### Finding the pressure that gives NbB2 (P6/mmm) the wanted c-axis Drude plasma energy

Using the unnamed code with r2SCAN, I searched for the pressure at which the c-axis Drude plasma energy of NbB2 (P6/mmm) comes to 8.95 eV, within 0.01 eV. The runs are limited to the following settings: 0, 2, 4 and 6 GPa.

Run 1 at 0 GPa comes out at 8.89 eV. The value from the first run is too low, and that run used the end setting of the range. So the only settings worth trying are on the opposite side. With 4 GPa the result is 9.01 eV. Drawing a straight line through the last two results puts the target near 2.0 GPa. I ran the nearest setting, 2 GPa, and got 8.95 eV. Good enough. The search ends here, after three runs in total.

For reference, these are all the runs from this search, in the order they were carried out.

| pressure (GPa) | c-axis Drude plasma energy (eV) |
|---|---|
| 0 | 8.89 |
| 4 | 9.01 |
| 2 | 8.95 |